## Screening crystals of space group R3m for a target elastic constant C12

We search 16 crystals of space group R3m for an elastic constant C12 of 42.9 GPa, allowing 4.0 GPa. The candidates are calculated one after another with PET-OMAD-S, using UPET 0.3.1.

From earlier calculations we know the volume per atom of each candidate. These values are collected below.

```
candidate      volume per atom (Å³)
Si3GeSnC3                     13.94
Zn8Hg2Te4SeS5                 23.87
Hf2TiNbN4                     10.64
Zr2Hf2N3                      13.23
Si3Pb2C5                      13.23
GeS                           19.49
Ga2In5As7                     26.71
HgCdTe2                       34.45
BeHg4Te4Se                    30.87
B5As2P3                       12.37
Ga2CS                         15.78
Tl3BiSe3                      29.29
Y2Sc2InN5                     12.66
AlInSbN                       21.34
GaInAsP                       24.08
CaSnPN                        17.11
```

The choice is guided by earlier results for crystals of space group R3m, in which a larger volume per atom mostly comes with a lower elastic constant C12.

For the first candidate, Si3Pb2C5, the calculation gives 90.7 GPa. Since the value is too high, we choose AlInSbN, whose volume per atom is larger, at 21.34 Å³. Its result is 59.9 GPa. A straight line through the last two results puts the target at a volume per atom of about 25.82 Å³. Among the remaining candidates, Ga2In5As7 comes nearest, with 26.71 Å³, and gives 34.4 GPa. A linear estimate based on the last two results points to a volume per atom of about 24.92 Å³. We take GaInAsP, whose volume per atom of 24.08 Å³ is closest among those left, and get 42.0 GPa. Since this result lies within the tolerance, this crystal is the one sought.